Picking out one of the crystals that contain aluminium by its mean nearest-neighbour distance

Which of these 17 crystals that contain aluminium has a mean nearest-neighbour distance of 2.7186 Å, within 0.0300 Å? I calculated the mean nearest-neighbour distance one candidate at a time with PBE in SIESTA 5.4.2.

For reference, the mean atomic mass of each candidate, known beforehand:

| candidate | mean atomic mass (u) |
|---|---|
| AlAgMo2O8 (P2) | 38 |
| Al2Au (antifluorite) | 84 |
| AlN (NiAs type) | 20 |
| Al5In3Bi2Sb4P2 (Cm) | 90 |
| Al4AsP2N (Pm) | 32 |
| TiAl8Pt3 (C222) | 71 |
| Al5AsP4 (Imm2) | 33 |
| LiAl2Ir (Heusler) | 63 |
| TiAl8Ir3 (Cmmm) | 70 |
| Al3Co2Cu (C2/m) | 44 |
| Al2GaSbAs2 (P3m1) | 66 |
| AlInSbP (R3m) | 74 |
| Zr2AlRu3 (P-3m1) | 85 |
| InAlSb2 (P3m1) | 96 |
| Al6GaP7 (I-4m2) | 32 |
| Al5CuW2 (P4/mmm) | 71 |
| AlGa2BiP4 (Pm) | 62 |

Earlier results for crystals that contain aluminium show that those with a higher mean atomic mass mostly have a larger mean nearest-neighbour distance as well. That guides which candidate to try.

Candidate 1 is AlGa2BiP4, with a mean nearest-neighbour distance of 2.4354 Å.

The result is below the target, so the next candidate should have a higher mean atomic mass. Al5In3Bi2Sb4P2 has 90 u and comes out at 2.6151 Å.

Too low. Going to a higher mean atomic mass, I picked InAlSb2 (96 u), which gives 2.7476 Å.

So this crystal is the one, and no further candidates need checking.